Here the question is which of 13 crystals that contain arsenic reaches a density of 5.267 g/cm³ within 0.100 g/cm³, answered by calculating one candidate at a time with PBEsol in VASP 6.6.1.

Already available for all candidates is the mean atomic mass, as listed here.

\begin{tabular}{lrr}
\hline
candidate & structure & mean atomic mass (u) \\
\hline
GaAs & wurtzite & 72.32 \\
Na5Cd2As3 & I4/mmm & 56.45 \\
NaMnFeAs2 & Cmme & 56.72 \\
GaIn4As4N & I-4m2 & 84.27 \\
AlIn2B3As6 & Cm & 61.55 \\
Ga2In2Sb3As & R3m & 101.16 \\
InB3As2P2 & Cm & 44.88 \\
Ga4SbAs2N & Pmm2 & 70.56 \\
Al2Ga2SbAs2P & Cm & 62.00 \\
Nb2BAs & P6\_3/mmc & 67.89 \\
Al7Ga2InSb6As4 & Pm & 73.67 \\
Be2Si2As3P & Pm & 41.24 \\
CdGeAs4C2 & P-6m2 & 63.59 \\
\hline
\end{tabular}

In earlier results for crystals that contain arsenic, a higher mean atomic mass usually came with a higher density. Candidates were selected with this in mind.

Calculation starts with InB3As2P2, which gives 4.845 g/cm³. Since the value falls short, a candidate with a higher mean atomic mass comes next. That is Na5Cd2As3 (56.45 u), which gives 4.023 g/cm³. The result for Na5Cd2As3 moved away from the target, contrary to the rule of thumb, so the mean atomic mass is evidently not all that counts. Since the value falls short, a candidate with a higher mean atomic mass comes next. That is GaAs (72.32 u), which gives 5.299 g/cm³. This crystal is therefore the one sought, and the search ends here.